This report tracks a search: we vary the strain along [001] under uniaxial stress for Al3PN2 (Cmc2_1) until its band gap reaches 2.15 eV within 0.03 eV, calculating with PBE in Quantum ESPRESSO 7.5. At present the workflow accepts just the settings -4.5, -3, -1.5 and 0 %.

We begin with a run at 0 %, which gives 2.54 eV. At the outermost setting the first run gives a value that is too high. The remaining candidates all lie on one side, and the next run, with -1.5 %, gives 2.38 eV. A linear estimate from the last two runs puts the target near -3.7 %. We run the nearest available setting, -3 %, and get 2.21 eV. Still short of the target, we push further to -4.5 %, which gives 2.05 eV. Neither -4.5 % nor -3 % reaches the tolerance, although 2.15 eV lies between their results. The search therefore stops with -3 % as the nearest setting, giving 2.21 eV, and estimates by a straight line that the target falls at about -3.6 %.

The following table collects every run from the steps above in the order we carried them out.

| strain (%) | band gap (eV) |
|---|---|
| 0 | 2.54 |
| -1.5 | 2.38 |
| -3 | 2.21 |
| -4.5 | 2.05 |